For Ga2In6Se5S3 (Pm), the biaxial strain in the (001) plane is varied until the minimum direct gap equals 0.62 eV within 0.02 eV. Each run uses LDA in SIESTA 5.4.2. The available settings are restricted to -2.4, -1.6, -0.8 and 0 %.

The search starts at 0 %, which gives 0.47 eV. The first run used the outermost setting and gave a value that is too low. Only settings on one side remain, so the next run uses −0.8 %. It gives 0.63 eV. That lies within the tolerance, so no further run is needed. Total: two runs.